## Tuning the volume per atom of SrTiO3 (cubic perovskite) by biaxial strain in the (001) plane

For SrTiO3 (cubic perovskite), the biaxial strain in the (001) plane that gives a volume per atom of 12.388 Å³, within 0.020 Å³, is sought with SevenNet-l3i5 calculations in SevenNet. Available settings for runs: 0, +0.8, +1.6 and +2.4 %, and none in between.

The search starts at 0 % and gets 12.268 Å³. The value so far is too low. Since stretching a crystal usually gives it more volume, the next run uses +1.6 %, which gives 12.539 Å³. A straight line through the last two runs reaches the target at about +0.71 %. The nearest available setting, +0.8 %, gives 12.402 Å³. That is close enough to 12.388 Å³, within tolerance, so no further run is made.